Using SevenNet and SevenNet-l3i5, we sought the share of Nb replaced by Ta at which the Poisson's ratio of Nb6HgSn (Pm-3) comes to 0.4046, with a tolerance of 0.0008. The possible settings are 33.3, 50, 83.3 and 100 %, and no others.

The first run, at 33.3 %, gives 0.3952. Since the first run was already at an end of the range and came out too low, all remaining settings lie on one side. 50 % is next and gives 0.3964.

Right direction, too short a step. Going on to 83.3 % gives 0.4050. That is within tolerance, so no further run is needed. The search took three runs.